The change in volume per atom of CsLuBr2Cl2 (R3m) as a function of pressure

The goal is a change in volume per atom of -3.79 % for CsLuBr2Cl2 (R3m), within 0.40 %. We vary the pressure and calculate with SevenNet-l3i5 in SevenNet 0.13.0. Calculations are available only at 0.5, 1, 1.5 and 2 GPa.

Run one uses 2 GPa and gives -7.80 %. The search began at an end of the available settings. That result falls short of the target. The next candidate is 1.5 GPa, on the only side left. It yields -6.28 %. A straight line through the last two runs reaches the target at about 0.68 GPa. The nearest available setting is 0.5 GPa. It gives -2.45 %. A linear estimate from the last two runs gives about 0.85 GPa. We run at 1 GPa, the closest setting, and obtain -4.53 %. Between the neighbouring settings 0.5 GPa and 1 GPa, the result passes through the target of -3.79 %. Neither setting is within the tolerance. The nearest result is -4.53 % at 1 GPa. By linear interpolation, the target would be reached at about 0.82 GPa.

The runs are summarized below in the order performed.

| pressure (GPa) | change in volume (%) |
|---|---|
| 2 | -7.80 |
| 1.5 | -6.28 |
| 0.5 | -2.45 |
| 1 | -4.53 |